The search covers 11 crystals of four elements. The goal is an effective electron mass of 0.56 mₑ, within 0.02 mₑ. One by one, candidates get a PBE+D3(BJ) calculation in GPAW. These calculations start from structures that were already relaxed with PBEsol. Earlier calculations supply one number per candidate: its minimum direct gap. The table gives these numbers.

```
candidate,minimum direct gap (eV)
Ga2InAsP2 (Imm2),0.78
KNa2AsO4 (I-42m),4.00
Zn2Cd2TeSe3 (P3m1),0.61
Mg2SiGeN4 (P2_1),3.64
AlGaIn6P8 (Pm),0.84
AlGaInP3 (P3m1),1.18
CdGeH2O4 (Pm),1.47
MgZn2CdS4 (P3m1),1.71
Zn10TeSe8S (Cm),1.02
MgZnCd2Te4 (Cm),1.13
KLi2AsO4 (I-42m),4.60
```

For crystals of four elements, earlier results point one way. When the minimum direct gap is larger, the effective electron mass is mostly larger too. That helps decide which candidate to try. For AlGaInP3, the first candidate, the effective electron mass is 0.13 mₑ. To bring the value up, we need a larger minimum direct gap. KLi2AsO4 has 4.60 eV and gives 0.55 mₑ. So the search has found its crystal. It took two runs.